Calculations with PBEsol in the unnamed code are used to find the thickness of a film with (110) faces at which InP (zinc blende) has a minimum direct gap of 0.880 eV, within 0.040 eV. The set of permitted settings is limited to 4.2, 10.4, 16.6 and 22.8 Å.

Starting at 4.2 Å, the run returns 1.850 eV. With the first run at an end of the range and its value too high, only one direction is left to explore. The workflow continues with 16.6 Å: 0.964 eV. Not far enough yet, so the search continues in the same direction to 22.8 Å, which gives 0.864 eV. With this result inside the tolerance, the workflow finishes after three runs.

The complete sequence of runs, as performed, is given in the table that follows.

<table>
<tr><th>thickness (Å)</th><th>minimum direct gap (eV)</th></tr>
<tr><td>4.2</td><td>1.850</td></tr>
<tr><td>16.6</td><td>0.964</td></tr>
<tr><td>22.8</td><td>0.864</td></tr>
</table>